# Search over share of In replaced by Al for a set Young's modulus in InN (zinc blende)

Calculations with PBEsol, run in VASP, are used to find the share of In replaced by Al at which InN (zinc blende) has a Young's modulus of 243.00 GPa to within 7.00 GPa. Runs can be performed only at 25, 50, 75 and 100 %.

Starting at 50 % gives 203.97 GPa. This is too low, and one run does not show which way to move, so a second run is made at 25 %. It gives 169.74 GPa. From the last two runs, a linear estimate places the target at roughly 79 %. The run at 75 %, the nearest setting, yields 245.76 GPa. This is within the tolerance, so the search ends.

All runs described above are listed below in the order in which they were carried out.

| share replaced (%) | Young's modulus (GPa) |
|---|---|
| 50 | 203.97 |
| 25 | 169.74 |
| 75 | 245.76 |